Among 12 crystals that contain selenium, which one has a band gap of 2.086 eV (within 0.060 eV)? We compute candidates singly with B3LYP in VASP. The calculations start from structures already relaxed with HSE06. The table below lists the known mean atomic mass of each candidate.

| candidate | mean atomic mass (u) |
|---|---|
| In6Te2SeS12 (I4/m) | 67 |
| ZnBePbSe3 (P3m1) | 86 |
| CuBSe2 (I-42d) | 58 |
| ZnCdPbSe3 (P3m1) | 104 |
| CuBSeS (P-4) | 46 |
| ZnHgPbSe3 (P3m1) | 118 |
| In2SeS4 (I4/m) | 62 |
| CdAg2SiSe2S2 (C2) | 72 |
| In6TeSe2S12 (I4/m) | 65 |
| CuBSeS (I2_12_12_1) | 46 |
| MgZnPbSe3 (P3m1) | 89 |
| ZnSnPbSe3 (P3m1) | 105 |

For crystals that contain selenium, earlier results link a higher mean atomic mass mostly to a smaller band gap. We pick candidates with this in mind.

First we compute In6Te2SeS12 and find a band gap of 2.817 eV. That is too high, so we take a crystal with a higher mean atomic mass: MgZnPbSe3, with 89 u. It gives 2.246 eV. Too high, so we turn to a higher mean atomic mass and pick ZnCdPbSe3 (104 u). The result is 2.127 eV. The result satisfies the target 2.086 eV, so the search ends here. It takes three runs.